Which of 11 crystals of three elements has a bulk modulus of 59.2 GPa, within 6.0 GPa? We calculate the bulk modulus for one candidate at a time, using PET-OMAD-S in UPET.

We already have the mean nearest-neighbour distance for each candidate from earlier calculations. Here they are.

| candidate | mean nearest-neighbour distance (Å) |
|---|---|
| ScAl3N4 (Cm) | 1.912 |
| NaLiSe (half-Heusler) | 2.785 |
| ScInN2 (P4/mmm) | 2.277 |
| NaNbO2 (P6_3/mmc) | 2.187 |
| Cd2TeS (R3m) | 2.596 |
| TaNbSi2 (Amm2) | 2.630 |
| Mg3CdTe4 (P-43m) | 2.789 |
| Ga2TeS (R-3m) | 2.712 |
| Si2GeSn (P-4m2) | 2.466 |
| Ag2HgI4 (P-42m) | 2.797 |
| Mg2ZnAg (Heusler) | 2.828 |

Earlier results for crystals of three elements show a trend. Those with a larger mean nearest-neighbour distance mostly have a lower bulk modulus. I used this to choose the next candidate.

First we calculate TaNbSi2. It gives 173.0 GPa.

Since the result is too high, we look for a larger mean nearest-neighbour distance. Mg2ZnAg has 2.828 Å. Its result is 61.5 GPa.

This result is within the tolerance, so the search is over. This is the crystal we wanted.